To find which of 11 crystals of space group I4/mmm had a volume per atom of 17.0 Å³ (tolerance 0.6 Å³), I calculated the volume per atom candidate by candidate using VASP with PBE. I already had the mean atomic mass for all candidates:

\begin{tabular}{lr}
\hline
candidate & mean atomic mass (u) \\
\hline
EuFe2As2 & 83 \\
Er12Mn2Sn3 & 145 \\
Ca2Mn6As5 & 60 \\
BaAl4 & 49 \\
Hf4Mn4Ge7 & 96 \\
NiRu2Si6 & 48 \\
Ge4SnSe5 & 80 \\
LuFeC4 & 46 \\
Sc2AlN3 & 26 \\
SiGe2SnPb8 & 162 \\
Zr2NbO6 & 41 \\
\hline
\end{tabular}

Earlier results for crystals of space group I4/mmm showed that those with a higher mean atomic mass mostly had a larger volume per atom, so I used that to guide the choice.

The first candidate was Er12Mn2Sn3, and its volume per atom came out as 26.6 Å³. Since the value was too high, I went for EuFe2As2, with a lower mean atomic mass of 83 u. It came out at 17.0 Å³. That matched the target of 17.0 Å³ within the tolerance, which made this crystal the answer.